Sought here is the thickness of a film with (111) faces at which VIr3 (Cu3Au type) attains a density of states near the Fermi level of 0.85 states/eV per atom, within 0.02 states/eV per atom, as calculated with rev-vdW-DF2 in VASP 6.6.1. With PBEsol, the crystal structures had been relaxed prior to the calculations reported here. At present, runs can be set up at 4.4, 6.6, 8.8 and 11 Å only.

A first run at 8.8 Å results in 0.96 states/eV per atom.

The result exceeds the target. To find which way to move, a second run is made at 11 Å, with 0.85 states/eV per atom. Since the result falls within the tolerance of the target, the search ends.